**A search among films that contain oxygen for a chosen ionisation energy**

In this section I look among 10 films that contain oxygen for one whose ionisation energy is 6.01 eV, to within 0.10 eV. Each candidate was calculated in turn with r2SCAN, using VASP.

For each candidate I already have the mean nearest-neighbour distance from previous calculations, which the following table lists.

| candidate | crystal structure | film | mean nearest-neighbour distance (Å) |
|---|---|---|---|
| CaLaAlO4(100) | I4mm | 9.3 Å | 2.020 |
| CdTiO3(10-11) | R-3 | 13.0 Å | 1.929 |
| LaCuSeO(100) | P4/nmm | 8.0 Å | 2.336 |
| Mg5ZnO6(100) | C2/m | 19.0 Å | 2.094 |
| LaLuO3(11-20) | P3m1 | 3.7 Å | 2.151 |
| ZnSnO3(0001) | R-3 | 18.7 Å | 2.006 |
| YScO3(010) | P2_1/m | 5.6 Å | 2.070 |
| SrSO3(010) | P2_1/m | 10.5 Å | 1.729 |
| K2O(110) | antifluorite | 4.5 Å | 2.571 |
| NaNO2(110) | Imm2 | 8.9 Å | 1.544 |

In earlier results for films that contain oxygen, the mean nearest-neighbour distance and the ionisation energy have mostly moved in opposite directions, a larger mean nearest-neighbour distance going with a lower ionisation energy. I follow this trend in picking the next candidate.

For YScO3(010), the first candidate, I obtain 4.69 eV. As the value is too low, I went on to SrSO3(010), whose mean nearest-neighbour distance of 1.729 Å is smaller. The calculation gives 6.02 eV. That matches the target of 6.01 eV, and the search among the crystals is complete.